# Setting the lattice parameter c of W2SeO9 (P4/mmm) through the choice of pressure

The aim is the pressure that brings the lattice parameter c of W2SeO9 (P4/mmm) to 11.3084 Å, within 0.0070 Å. Calculations with MACE-MPA-0 in MACE answer this. The accessible settings are limited to 0, 1.5, 3 and 4.5 GPa.

The first run, at 0 GPa, gives 11.4113 Å.

3 GPa is chosen next because the value is too high and pressure usually shortens the lattice parameters. It gives 11.3096 Å. At 3 GPa, the result of 11.3096 Å meets the target. The search took two runs.